**A crystal with the wanted electron affinity among films that contain silicon**

This entry follows a search through 16 films that contain silicon for an electron affinity of 3.51 eV, within 0.08 eV. Each candidate is calculated in turn with PBEsol, using GPAW. The table below lists the band gap of each candidate, as found in earlier calculations.

| candidate | crystal structure | film | band gap (eV) |
|---|---|---|---|
| SiGe(100) | Pmma | 9.8 Å, H-capped | 0.990 |
| Si2Ge2H(010) | – | 13 Å, H-capped, H at the surface | 0.399 |
| ZrSiN2F2(010) | Fdd2 | 7.4 Å | 2.707 |
| Si5Se2O8(001) | – | 9 Å, Se at the surface | 2.539 |
| NbSiC2(11-20) | P6_3mc | 6.4 Å | 0.493 |
| Si2CSO(010) | Cc | 6.2 Å | 3.593 |
| MgSiO3(100) | C2/m | 6.2 Å | 4.925 |
| Y2HfSiO7(010) | Cm | 4.6 Å | 3.281 |
| Si5Ge(100) | Imm2 | 5.8 Å, H-capped | 1.357 |
| MgSiN2(110) | I-42d | 11.4 Å | 2.716 |
| Si2GeN4(010) | P2_1/m | 6.0 Å | 1.686 |
| Mg4SiGe(11-20) | R-3m | 11.2 Å | 0.165 |
| Si2GeSnC2(11-20) | P3m1 | 5.2 Å | 0.000 |
| Zn2SiO4(110) | I-42d | 7.5 Å | 2.352 |
| Si2Ge3Sn(11-20) | P3m1 | 6.1 Å, H-capped | 1.400 |
| Si3Sn(11-20) | R3m | 4.0 Å, H-capped | 1.970 |

In earlier results for films that contain silicon, the ones with a larger band gap have mostly had a smaller electron affinity. We use this to pick the next candidate. A first calculation for Si2GeSnC2(11-20) gives an electron affinity of 4.48 eV. Since that is too high, we pick Si2Ge3Sn(11-20), whose band gap is larger at 1.400 eV. Its result is 3.28 eV. A straight line through the last two results puts the target at a band gap of about 1.132 eV. Of the crystals left, SiGe(100) comes nearest (0.990 eV) and gives 3.51 eV. This is the crystal the search was after, found after three runs.